At what biaxial strain in the (0001) plane does the mean nearest-neighbour distance of LuAlGa2S6 (R3) reach 2.42 Å, within 0.01 Å? Calculations with MACE-MPA-0+D3(BJ) in MACE were used to find out. Calculations are available only at the following settings: 0, +1.5, +3 and +4.5 %.

The search begins at 0 %, which gives 2.37 Å. The value so far is too low. Since stretching a crystal usually moves its atoms apart, the next setting to try is +3 %, which gives 2.40 Å. From the last two runs, a linear estimate places the target at about +5.0 %. At +4.5 %, the closest available setting, the result is 2.42 Å. This is within the tolerance of the target, so the search stops here after three runs.